### Selecting from crystals that contain nitrogen by effective electron mass

The task is to find, among 13 crystals that contain nitrogen, a crystal with an effective electron mass of 0.43 mₑ within 0.03 mₑ. We use SCAN in VASP 6.6.1 and treat the candidates one by one. We take the crystal structures from relaxations carried out beforehand with PBE.

The following table gives, for every candidate, the minimum direct gap known from earlier calculations.

```
candidate	structure	minimum direct gap (eV)
Zr4SN4O	Cm	2.381
Y2Sc3AlN6	Cm	1.131
YGaN2	Pmc2_1	1.625
Mg2SiSnN4	I-4	2.735
Ti3N2O3	Cmc2_1	2.154
YSc2N3	P-3m1	1.142
Si4SN4O	Cm	5.398
ZnSiN2	Pna2_1	3.936
Sc2GaInN4	Pmm2	2.089
HfSiN2O	Cm	3.453
Ge4SN4O	Cm	2.768
YScAlN3	C2/m	1.570
ZnSiN2	P3m1	0.940
```

For crystals that contain nitrogen, previous results indicate that minimum direct gap and effective electron mass mostly rise together, so that a larger minimum direct gap points to a larger effective electron mass. This serves as a guide in the search.

We begin with YScAlN3, which gives 0.34 mₑ.

We are below the target and move to YGaN2, whose minimum direct gap of 1.625 eV is larger. This gives 0.25 mₑ.

The result for YGaN2 moves away from the target, against the rule of thumb, so the minimum direct gap is not all that counts. We continue the search. We are below the target and move to Ti3N2O3, whose minimum direct gap of 2.154 eV is larger. This gives 1.47 mₑ.

Drawing a straight line through the two latest results, we expect the target at a minimum direct gap of roughly 1.703 eV. Sc2GaInN4, with 2.089 eV, lies nearest among the rest. It yields 0.42 mₑ.

The result meets the target of 0.43 mₑ, so this crystal is the one sought.